The question is which biaxial strain in the (0001) plane brings the static permittivity of Al2GaInO6 (R3) to 14.6, within 0.1. Calculations with PBE in the unnamed code answer it. The set of possible settings is limited to 0, +1, +2 and +3 %.

Starting at 0 % yields 14.0. The first setting lay at the edge of the range. The resulting value was too low. The search could only continue in one direction. It continued with +2 %. The value there is 15.5. The linear estimate from the last two runs is about +0.8 %. The closest setting on offer is +1 %. The result is 14.7. This is close enough to 14.6. The search is complete.

All runs appear below in the order in which they were made.

\begin{tabular}{lr}
\hline
strain (\%) & static relative permittivity \\
\hline
0 & 14.0 \\
2 & 15.5 \\
1 & 14.7 \\
\hline
\end{tabular}